**Screening crystals that contain magnesium for a chosen value of the formation energy**

Among 16 crystals that contain magnesium, we look for one with a formation energy of −1.94 eV/atom, within 0.08 eV/atom. Each candidate is calculated in turn, using PBEsol in Quantum ESPRESSO 7.5.

The volume per atom of each candidate is known from earlier calculations and is listed below.

```json
[
  {"candidate": "MgSiSb2O8", "structure": "Amm2", "volume per atom (Å³)": 12.6},
  {"candidate": "Mg3As2", "structure": "Pn-3m", "volume per atom (Å³)": 23.4},
  {"candidate": "MgZnS2", "structure": "R-3m", "volume per atom (Å³)": 22.5},
  {"candidate": "Mg3ZnSe4", "structure": "P-43m", "volume per atom (Å³)": 25.1},
  {"candidate": "Mg6ZnSe7", "structure": "R-3m", "volume per atom (Å³)": 20.0},
  {"candidate": "MgGa4CdO8", "structure": "F-43m", "volume per atom (Å³)": 11.0},
  {"candidate": "Sr2MgSO6", "structure": "Fm-3m", "volume per atom (Å³)": 10.6},
  {"candidate": "MgCd4Te2Se3", "structure": "R3m", "volume per atom (Å³)": 30.2},
  {"candidate": "Mg2Ga3InO8", "structure": "R-3m", "volume per atom (Å³)": 11.0},
  {"candidate": "SrMgTi2O6", "structure": "I4mm", "volume per atom (Å³)": 12.4},
  {"candidate": "Mg3ZnSe4", "structure": "P4/mmm", "volume per atom (Å³)": 19.7},
  {"candidate": "Mg2ZnCdSe4", "structure": "P4mm", "volume per atom (Å³)": 20.4},
  {"candidate": "Mg2Ge", "structure": "P6_3/mmc", "volume per atom (Å³)": 19.2},
  {"candidate": "Ca3LiMgB3N6", "structure": "R-3m", "volume per atom (Å³)": 11.8},
  {"candidate": "MgCdHgTe3", "structure": "P3m1", "volume per atom (Å³)": 34.1},
  {"candidate": "YMgTl", "structure": "P-62m", "volume per atom (Å³)": 24.6}
]
```

The choice is guided by what earlier results show for crystals that contain magnesium, namely that a larger volume per atom mostly comes with a higher formation energy. For the first candidate, Mg3ZnSe4 (P-43m), the calculation gives −1.06 eV/atom. The result lies above the target. We therefore move to Mg2Ge, with a smaller volume per atom of 19.2 Å³, and obtain −0.15 eV/atom. Contrary to the rule of thumb, Mg2Ge takes us further from the target. The volume per atom is clearly not the only factor, and the search goes on. To bring the value down, we pick Sr2MgSO6, whose volume per atom of 10.6 Å³ is smaller. This yields −2.31 eV/atom. A straight line through the last two results puts the target at a volume per atom of about 12.1 Å³. Of the candidates left, Ca3LiMgB3N6 comes nearest (11.8 Å³), and it gives −1.14 eV/atom. The value exceeds the target, so we turn to a crystal with a smaller volume per atom. For MgGa4CdO8, at 11.0 Å³, the result is −1.96 eV/atom. For MgGa4CdO8 we obtain −1.96 eV/atom, close enough to −1.94 eV/atom, and the search ends after five runs.